The search covers 15 crystals that contain tin, with the goal of a band gap of 1.26 eV to within 0.10 eV. Candidates are calculated one by one with PBEsol+D3 as implemented in GPAW. The crystal structures were relaxed beforehand with a different method, PBE+D3(BJ). Before the search, the mean atomic mass of all candidates is known. The values are given below.

```
candidate  structure  mean atomic mass (u)
HgSnSe3         P3m1                111.24
HgSnTeSe         R3m                131.47
CuSnO2          P4mm                 53.56
Sn2SeS3         P3m1                 68.76
Mg2SnBr6        C2/m                 71.86
BaSnF4        P4/nmm                 55.34
SnSeS           P2/m                 76.58
MgSnO2            Pm                 43.75
SnO           P4/nmm                 67.35
Sn2TeSeS2       P3m1                 84.69
ZnSnO2          P4mm                 54.02
Sn2Se3S           Pm                 84.40
MgSnO2          P4mm                 43.75
SnSeS         P6_3mc                 76.58
ZnSn3O4         I4mm                 60.69
```

Among crystals that contain tin, a higher mean atomic mass has mostly gone with a smaller band gap in earlier results, and the search makes use of this.

Starting with SnSeS (P6_3mc), the search obtains a band gap of 0.46 eV.

This is too low, so the next candidate should have a lower mean atomic mass: ZnSn3O4, with 60.69 u. It gives 1.20 eV.

This is close enough to the target of 1.26 eV, and the search among the crystals ends here.